### A search among crystals of space group Cm for a crystal with a given maximum zone-centre phonon frequency without LO shift

Among 9 crystals of space group Cm, we seek one whose maximum zone-centre phonon frequency without LO shift equals 380.72 cm⁻¹ within 7.00 cm⁻¹, evaluating the candidates one after another with PBEsol in GPAW 26.7.0.

Values of the bulk modulus from earlier calculations are available for all candidates and appear in the table that follows.

```
candidate,bulk modulus (GPa)
Ge4TeSeS2,46.6
SiGe11,70.7
Al6As5P,74.7
Al2GaInSb4,49.7
Cd3TeSeS,49.4
Ge3Te2S,45.6
Cd5HgTe3Se3,46.3
Al2InAsP2,75.7
AlGa3SbAs3,65.8
```

Earlier results for crystals of space group Cm show that those with a higher bulk modulus mostly have a higher maximum zone-centre phonon frequency without LO shift, and this guided the choice of candidates. For the first candidate, Ge3Te2S, the calculation gives 222.92 cm⁻¹. The result is below the target, so SiGe11, with a higher bulk modulus of 70.7 GPa, is calculated next and gives 385.58 cm⁻¹. This crystal therefore meets the target of 380.72 cm⁻¹, which completes the search after two runs.